At what share of Ca replaced by Sr does the mean nearest-neighbour distance of Ca4Al6O13 (I-43m) reach 1.893 Å, to within 0.002 Å? We answer this with calculations using SevenNet-l3i5 in SevenNet 0.13.0. Calculations are possible at 0, 25, 50, 75 and 100 %, but not at any setting in between.

The first calculation is made at 75 % and gives 1.900 Å. Since the value is too high and one run cannot indicate the direction, we try 25 % next. This gives 1.888 Å. A linear estimate from the last two runs puts the target at about 46 %. The nearest setting we can use is 50 %, giving 1.893 Å. That is within the tolerance, so the search finishes after three runs.